Among 12 crystals that contain nitrogen, one with an elastic constant C11 of 393 GPa is sought. The tolerance is 20 GPa. Calculations run one by one with UPET and PET-OMat-S. Each candidate has a formation energy from earlier calculations. These values are collected in the table.

```
candidate   structure  formation energy (eV/atom)
HfTaNb2N4       P-6m2                       -1.25
CsNaSnN2        P-4m2                        0.31
Al2PN            R-3m                       -0.48
CrWMo2N4        P-3m1                       -0.44
GaCd3N          Pm-3m                        0.45
HfTa2Nb2N5       R-3m                       -1.09
Ni4N            Pm-3m                        0.08
Ga3AlN4         P-43m                       -0.75
Zr4Nb2C3N3      P-3m1                       -1.21
Ti4MoN5         P-6m2                       -1.32
Zr2TiNbN4      P4/mmm                       -1.55
Ti4SiN3      P6_3/mmc                       -1.52
```

Among crystals that contain nitrogen, a higher formation energy mostly goes with a lower elastic constant C11. This rule comes from earlier results. It is used to pick the next candidate. The search starts with Ga3AlN4. The result is 263 GPa. The value is too low. The search moves to a lower formation energy. For Ti4MoN5, with -1.32 eV/atom, the result is 529 GPa. The linear estimate from the last two results is a formation energy of roughly -1.03 eV/atom. HfTa2Nb2N5, with -1.09 eV/atom, is the closest of those left, and its result is 384 GPa. The crystal matches the target within the tolerance. No further candidates are needed.